### Finding the biaxial strain in the (010) plane that gives In4Te2SeS (Fmm2) a wanted volume per atom

Question: at what biaxial strain in the (010) plane is the volume per atom of In4Te2SeS (Fmm2) equal to 27.92 Å³, within 0.07 Å³? Method: PBEsol calculations with GPAW. Only the settings -1, 0, +1 and +2 % are available for runs.

The search begins at +1 %, which gives 28.50 Å³. The current value is too high. Since stretching a crystal usually gives it more volume, we choose 0 %, and the result is 28.12 Å³. Right direction, but not far enough. The next run, at −1 %, gives 27.75 Å³. Here the search ends without a match. The results for −1 % and 0 % bracket 27.92 Å³, but neither is close enough. The best available is −1 %, giving 27.75 Å³. Straight-line interpolation puts the target at about −0.5 %.